# Which strain along [111] under uniaxial stress brings Sc3SnB (Pm-3m) to the target maximum zone-centre phonon frequency without LO shift?

At which strain along [111] under uniaxial stress does the maximum zone-centre phonon frequency without LO shift of Sc3SnB (Pm-3m) come to 499.0 cm⁻¹, within 0.8 cm⁻¹? We answer this with PET-OMat-S calculations in UPET 0.3.1. Calculations are only available at the following settings: -2, -1, 0, +1 and +2 %.

The first run, at 0 %, gives 494.9 cm⁻¹. Too low so far. Since one run gives no direction, we add a run at -1 % and get 499.3 cm⁻¹. That is within the tolerance, so the search stops here.